Finding the right pressure for the lattice parameter b of AlHO2 (Pmn2_1)

The question was at which pressure the lattice parameter b of AlHO2 (Pmn2_1) reaches 4.164 Å, to within 0.004 Å. I've tried to answer it with SCAN calculations in VASP 6.6.1. Bear in mind that the only settings available for runs are 0, 2.5, 5 and 10 GPa.

The first run, at 0 GPa, gave 4.202 Å. Because pressure usually shortens the lattice parameters, a value that is too high tells you which side of the range to search. I therefore went to 2.5 GPa and got 4.182 Å.

Fitting a straight line to the last two runs points to about 4.8 GPa. The run at 5 GPa, as close to that as the settings allow, gave 4.164 Å. That falls within the tolerance, so no further runs were needed.